## Adjusting the biaxial strain in the (10-10) plane to set the density of Ge (P6_3/mmc)

We sought the biaxial strain in the (10-10) plane at which Ge (P6_3/mmc) had a density of 4.86 g/cm³, within 0.01 g/cm³, and answered the question with GFN1-xTB in tblite. Calculations could be performed at 0, +0.75, +1.5 and +2.25 %, and at these settings alone.

The value obtained in the first run, at 0 %, was 4.95 g/cm³.

Because stretching a crystal usually lowers its density, and the value up to this point was too high, +1.5 % was taken as the next setting. It yielded 4.86 g/cm³.

It fell within the tolerance, so the search stopped at this point.